Goal: find, among 14 crystals that contain zinc, a crystal whose effective electron mass is 0.511 mₑ give or take 0.030 mₑ. Method: optB88-vdW, code: SIESTA, one crystal per run.

Before starting, it helps to have the band gap of each candidate at hand. These values come from earlier calculations:

```
candidate,structure,band gap (eV)
ZnBeTeSe,P3m1,1.50
Sc4ZnCdO8,F-43m,3.04
Zn2CdSnO4,Pm,1.15
Zn4TeSe3,R3m,0.44
ZnCdSe2,P-3m1,0.80
MgZn2CdO4,Pm,0.91
Zn2CdSe2S,I-4m2,1.09
ZnS,P6_3mc,2.13
ScZn2PN4,I-4,2.38
Zn5SeS4,I-4m2,1.81
ZnGa4CdO8,F-43m,1.82
TiZn2GeO6,R3,2.52
MgZn5O6,R3,1.34
Zn6Se5S,R3,1.31
```

Among crystals that contain zinc, a larger band gap mostly goes with a larger effective electron mass, according to earlier results. This tells us where to look first. We begin with ZnGa4CdO8 and obtain 0.199 mₑ. Below target, so we go to TiZn2GeO6, whose band gap is larger at 2.52 eV. Result: 1.332 mₑ. Fitting a straight line to the last two results gives an estimated band gap of 2.01 eV. ZnS, at 2.13 eV, is the best match left. It yields 0.164 mₑ. A straight line through the last two results puts the target at a band gap of about 2.25 eV. Of the candidates left, ScZn2PN4 comes nearest (2.38 eV), and it gives 0.514 mₑ. This is close enough to the target of 0.511 mₑ, and the search ends with this crystal after four runs.